Among 11 crystals of space group Cm, the one with a density of 4.80 g/cm³, within 0.10 g/cm³, is sought. The density is calculated for one candidate at a time, with LDA in CP2K 2026.2.

Known values of mean atomic mass are given for all candidates in the following table.

\begin{tabular}{lr}
\hline
candidate & mean atomic mass (u) \\
\hline
YAl2Ga2InAs6 & 70.6 \\
AlGa2In2As3P2 & 68.3 \\
Ga4Te3S & 86.7 \\
Si5GeC4 & 26.1 \\
Ga5InN6 & 45.6 \\
Al5InP3N3 & 32.1 \\
Mo4Te4Se3S & 96.9 \\
Sb2As2Te3Se3 & 101.3 \\
Si3Ge & 39.2 \\
Cd3Hg2Te4S & 128.1 \\
Al3B3AsN5 & 21.5 \\
\hline
\end{tabular}

For crystals of space group Cm, earlier results indicate that mean atomic mass and density mostly rise together. The candidates are chosen with this in mind.

First, Cd3Hg2Te4S is calculated. The result is 6.72 g/cm³.

The value is too high. The next candidate, Ga4Te3S, has a lower mean atomic mass (86.7 u). For it, 5.31 g/cm³ is obtained.

A straight line through the last two results puts the target at a mean atomic mass of about 71.7 u. Of the crystals left, YAl2Ga2InAs6 comes nearest, with 70.6 u. It gives 4.76 g/cm³.

This crystal is accordingly the one looked for, and no further crystals are examined.